# Searching crystals of two elements for a target Fermi velocity

We search 17 crystals of two elements for a Fermi velocity of 3.81 ×10⁵ m/s, with a tolerance of 0.20 ×10⁵ m/s, calculating one candidate at a time with BLYP in Quantum ESPRESSO 7.5. Structural relaxation was done beforehand, with PBEsol.

We already know the mean atomic mass of all the candidates. The values are listed below.

```
candidate  structure  mean atomic mass (u)
FeCo       CsCl type                  57.4
VN           WC type                  32.5
TiS        NiAs type                  40.0
Co3Cu          P-6m2                  60.1
TaW2            Fmmm                 182.9
CuO         P4_2/mmc                  39.8
CoRu            R-3m                  80.0
NbMo3         P4/mmm                  95.2
CuRu3          P-6m2                  91.7
WMo3            P2/m                 117.9
Pb3C           P-4m2                 158.4
Fe2Pd         I4/mmm                  72.7
NiRu          P4/mmm                  79.9
CuPt3          P-6m2                 162.2
Fe2Ni         I4/mmm                  56.8
Ni3Cu          P-6m2                  59.9
PdPt3           Pmmm                 172.9
```

For crystals of two elements, previous calculations suggest that the mean atomic mass and the Fermi velocity tend to rise together. We choose the next candidate on that basis.

We start with FeCo. Its Fermi velocity is calculated to be 3.51 ×10⁵ m/s. To bring the value up, we pick a crystal with a higher mean atomic mass: Co3Cu, at 60.1 u. This gives 2.89 ×10⁵ m/s. The rule of thumb fails here: Co3Cu lies further from the target than before. The mean atomic mass is not all that counts, and the search continues. Since the value is too low, we try CoRu, whose mean atomic mass is higher at 80.0 u. The result is 4.25 ×10⁵ m/s. A linear estimate from the last two results suggests a mean atomic mass of about 73.6 u. Among those left, Fe2Pd is nearest, with 72.7 u. Its result is 3.55 ×10⁵ m/s. The result is below the target, so we move to a crystal with a higher mean atomic mass. We choose NiRu (79.9 u), which gives 3.87 ×10⁵ m/s. As this falls within the tolerance, the search ends with this crystal, after five runs in total.